This section looks for a density of states near the Fermi level of 0.931 states/eV per atom among 11 crystals of space group P-62m that contain nitrogen, with a tolerance of 0.030 states/eV per atom. Calculations use PBEsol in VASP and are done one by one. The following table gives the mean nearest-neighbour distance of every candidate. The values come from earlier calculations.

| candidate | mean nearest-neighbour distance (Å) |
|---|---|
| Re3S3N2 | 2.2381 |
| In3Te3N | 2.4848 |
| Ta2VN3 | 1.9931 |
| Sc3Se3N | 2.3140 |
| Ta2WN3 | 2.0500 |
| NbN | 2.0740 |
| MoN | 2.0224 |
| Hf3S3N2 | 2.3995 |
| RuN | 1.9707 |
| WN | 2.0269 |
| TaN | 2.0778 |

For crystals of space group P-62m that contain nitrogen, a larger mean nearest-neighbour distance mostly goes with a lower density of states near the Fermi level. The choice of candidate follows this.

The search begins with Sc3Se3N. The calculated density of states near the Fermi level is 0.070 states/eV per atom. The value is below the target, so we pick a smaller mean nearest-neighbour distance. RuN has 1.9707 Å and gives 0.927 states/eV per atom. This crystal matches the target. No further candidates are needed.